## Choosing the biaxial strain in the (11-20) plane that gives WN (WC type) a target Fermi velocity

The Fermi velocity of WN (WC type) is to be brought to 7.348 ×10⁵ m/s, within 0.007 ×10⁵ m/s, by choosing the biaxial strain in the (11-20) plane. Calculations use PBEsol in VASP. Only the settings -1.5, -1, -0.5 and 0 % are available for calculation.

The search starts at -1.5 %, which gives 7.383 ×10⁵ m/s.

At the starting setting, which lies at one end of the range, the value came out too high. All remaining candidates lie on one side of this setting. Of these, -0.5 % was run next. Its result is 7.302 ×10⁵ m/s.

A straight line through the last two runs reaches the target at about -1.07 %. The nearest available setting is -1 %, which gives 7.348 ×10⁵ m/s.

This is within the tolerance. The search is complete.